Which of 11 crystals that contain germanium has a band gap of 1.323 eV, within 0.100 eV? The band gap is calculated for one candidate at a time with AM05 in Quantum ESPRESSO 7.5. All structures used here had previously been relaxed with PBE.

Already available for all candidates is the mean atomic mass, listed here:

| candidate | mean atomic mass (u) |
|---|---|
| La2Pd3IrGe4 (P4mm) | 108 |
| Si5Ge6Pb (Cm) | 65 |
| SiGeO4 (R-3m) | 27 |
| Ti3SiGe2 (P6_3/mmc) | 53 |
| SiGeO4 (P6_3) | 27 |
| Ta5Ge3 (I4/mcm) | 140 |
| Sr6SiGeO2 (Imm2) | 66 |
| ZrSi2GeSn2N8 (Pm) | 41 |
| ZrHfGe2O8 (C2/m) | 45 |
| SiGe3O8 (P3) | 31 |
| TiCoGe (P-62m) | 60 |

The choice is guided by a trend seen in earlier results for crystals that contain germanium: those with a higher mean atomic mass mostly show a smaller band gap.

First, SiGe3O8 is calculated. Its band gap is 3.260 eV. That is too high, so a crystal with a higher mean atomic mass comes next: Sr6SiGeO2, whose mean atomic mass is 66 u. It gives 0.183 eV. A straight line through the last two results puts the target at a mean atomic mass of about 53 u. Among the crystals left, Ti3SiGe2 comes nearest, at 53 u, and gives 0.000 eV. This step, to Ti3SiGe2, went against the rule of thumb and away from the target. The mean atomic mass is therefore not everything, and the search continues. Since the value is too low, the search turns to a lower mean atomic mass, choosing ZrSi2GeSn2N8 (41 u). It gives 1.287 eV. That matches the target of 1.323 eV, and the search stops with this crystal.